The question addressed was at which share of Ag replaced by Cu the volume per atom of ZrTiAg (P4/nmm) attains 16.812 Å³, within 0.080 Å³. It was answered by PBEsol calculations performed with the unnamed code. Runs are available at 0, 25, 50, 75 and 100 % only.

The first run, at 50 %, gave 17.657 Å³.
With the value above the target and only one run available, a second point was required. At 100 %, 16.799 Å³ was obtained.
The tolerance is met, and the search is concluded with two runs in total.